This report covers a search among 9 crystals of space group P4/mmm for a maximum zone-centre phonon frequency without LO shift of 288.2 cm⁻¹ within 20.0 cm⁻¹. Each candidate is calculated separately with PBEsol in VASP 6.6.1.

The known mean atomic mass of each candidate is listed below.

```
candidate	mean atomic mass (u)
Ba2ScTaO6	59.7
Cs2AgAsCl6	66.1
CdPtS2	92.9
SrCuO2	45.8
Ga2NiPt	98.3
CaPbBi2	166.3
TiVC2	30.7
ZnGaNi2	63.1
Rh2WMo	121.4
```

In earlier results for crystals of space group P4/mmm, mean atomic masses and maximum zone-centre phonon frequencies without LO shift mostly moved in opposite directions: a higher mean atomic mass, a lower maximum zone-centre phonon frequency without LO shift. This trend guides the selection here.

1. Starting with TiVC2, the calculated maximum zone-centre phonon frequency without LO shift is 696.7 cm⁻¹.
2. The result is too high. Ga2NiPt, with a higher mean atomic mass (98.3 u), follows and gives 226.5 cm⁻¹.
3. Linear estimate from the last two points: mean atomic mass about 89.4 u. The closest remaining candidate is CdPtS2, at 92.9 u, which yields 297.1 cm⁻¹.

The value agrees with 288.2 cm⁻¹ within tolerance, which identifies this crystal as the one being searched for.